### Mean nearest-neighbour distance of Ge (P6_3/mmc) and the share of Ge replaced by C required for a given value

The task is to find the share of Ge replaced by C at which Ge (P6_3/mmc) has a mean nearest-neighbour distance of 1.5439 Å, to within 0.0300 Å. The answer is sought through PBEsol calculations in GPAW. Runs can be performed only at 0, 25, 62.5, 87.5 and 100 %.

The initial run is made at 0 % and gives 2.4569 Å. At the extreme setting used first, the value was too high. This leaves only the settings on one side to be tried. The run at 25 % gives 2.0210 Å.

A straight line through the last two runs reaches the target at about 52 %. The nearest available setting, 62.5 %, gives 1.7728 Å. From the last two runs, a linear estimate puts the target at about 97 %. At 100 %, the nearest setting to this, the result is 1.5333 Å. The result meets the target within the tolerance, and the search stops here, after four runs.